This search covers 9 crystals with the half-Heusler structure. It looks for a transverse speed of sound of 0.67 km/s, within 0.06 km/s. Each run is a SevenNet-0 calculation in SevenNet 0.13.0 for a single candidate. Known values of the volume per atom from earlier calculations are listed for all candidates.

```
candidate  volume per atom (Å³)
ErAgSn                   25.347
CoMoSi                   14.075
ScNiSb                   19.147
YRuBi                    24.321
TiAlCu                   16.344
ZrCoP                    15.671
AlInAu                   21.758
AlCuAg                   17.464
ErHgSn                   27.162
```

Earlier results for crystals with the half-Heusler structure show a trend. Those with a larger volume per atom mostly have a lower transverse speed of sound. This guides the choice of candidates. Run 1: AlInAu. Result: 1.03 km/s. Too high. The next pick is ErAgSn, whose volume per atom is larger, at 25.347 Å³. It gives 1.46 km/s. The rule of thumb fails for ErAgSn. Its result lies further from the target. Other factors besides the volume per atom matter. Since the value is too high, ErHgSn follows. Its volume per atom of 27.162 Å³ is larger. The calculation gives 0.69 km/s. Its value meets the target of 0.67 km/s within the tolerance. The search stops with this crystal.